### GaAlP2 (Pmn2_1): mean nearest-neighbour distance as controlled by biaxial strain in the (001) plane

Using PBEsol in ABINIT 10.8.3, the biaxial strain in the (001) plane was adjusted from run to run to bring the mean nearest-neighbour distance of GaAlP2 (Pmn2_1) to 2.3568 Å, within 0.0020 Å. The available settings are limited to -3, -1.5, 0, +1.5 and +3 %.

Run 1 is at 0 % and gives 2.3612 Å.
The current value is too high, and stretching a crystal usually moves its atoms apart. The search therefore continued with -1.5 %, which produced 2.3495 Å.
Neither -1.5 % nor 0 % gives a result within the tolerance, although 2.3568 Å lies between them. Of the two, 0 % is nearer, with 2.3612 Å. A linear estimate between the two results puts the target at about -0.6 %.